The question is which pressure gives Al2PN (P3m1) a mean nearest-neighbour distance of 1.998 Å, with a tolerance of 0.002 Å. HSE06 calculations in VASP settle it. Runs are restricted to 0, 2.5, 5 and 7.5 GPa, and the search is confined to these settings.

The search begins at 2.5 GPa, with a result of 2.009 Å. It is known that pressure usually brings the atoms closer together. Because the current value is too high, the next run used 7.5 GPa and obtained 1.990 Å. A linear estimate puts the target at roughly 5.4 GPa, so the next run is at 5 GPa, the closest setting. It gives 1.999 Å. This is within the tolerance. The search is complete after three runs.